To find a crystal with a band gap of 0.938 eV (tolerance 0.090 eV) among 9 crystals of two elements, we calculated candidates individually with B1WC in VASP. Earlier calculations provide the volume per atom for every candidate, as given below.

```
candidate           volume per atom (Å³)
InN (zinc blende)                 15.225
SiC (P6_3mc)                      10.218
CdTe (wurtzite)                   33.926
ZnO (wurtzite)                    11.698
SiC (P4_2/mnm)                    10.653
ScN (zinc blende)                 14.194
GaSb (zinc blende)                28.026
CdO (wurtzite)                    16.058
CdTe (zinc blende)                33.999
```

In earlier results for crystals of two elements, those with a larger volume per atom were mostly found to have a smaller band gap, and the candidates were selected accordingly.

For SiC (P4_2/mnm), the first candidate, the calculated band gap is 2.984 eV. Next, GaSb was chosen for its larger volume per atom of 28.026 Å³, since the previous value was too high. It yields 0.930 eV. Since its value matches the target of 0.938 eV within the tolerance, this crystal is the one that was looked for.